This section describes a search among 13 films that contain oxygen for an electron affinity of 3.23 eV, with a tolerance of 0.10 eV. Calculations are performed with PBE in VASP 6.6.1, one candidate at a time. For each candidate, the band gap obtained in earlier calculations is shown below.

| candidate | crystal structure | film | band gap (eV) |
|---|---|---|---|
| NaLiCl2O8(010) | Amm2 | 6.8 Å | 5.411 |
| Ag2CO3(001) | P2_1/m | 10.0 Å | 1.098 |
| ZrHfO4(001) | P2_1/c | 5.4 Å | 3.490 |
| NbAlO4(010) | Cmmm | 6.6 Å | 2.883 |
| MgZn2HgO4(11-20) | P3m1 | 8.4 Å | 0.773 |
| BeO(100) | P4_2/mnm | 11.6 Å | 5.749 |
| LiNO2(100) | Imm2 | 9.9 Å | 2.587 |
| Al2Ga2SiO8(001) | C2/m | 22.5 Å | 1.699 |
| YTaO4(100) | I-4m2 | 4.0 Å | 4.363 |
| Y2Si3N4O3(100) | P-42_1m | 11.5 Å | 1.635 |
| LaYO3(11-20) | P3m1 | 5.7 Å | 2.428 |
| MgGeO3(0001) | R-3 | 9.3 Å | 3.640 |
| Y2O3(11-20) | P-3m1 | 7.3 Å | 2.719 |

The choice of candidates is guided by earlier results for films that contain oxygen, in which a larger band gap mostly goes with a smaller electron affinity. The first candidate is YTaO4(100), for which an electron affinity of 2.63 eV is obtained. A smaller band gap is sought in the next candidate because the last result lies below the target. This leads to ZrHfO4(001), with 3.490 eV, which gives 3.19 eV. The target is thereby met within the tolerance, and this crystal is taken as the one looked for.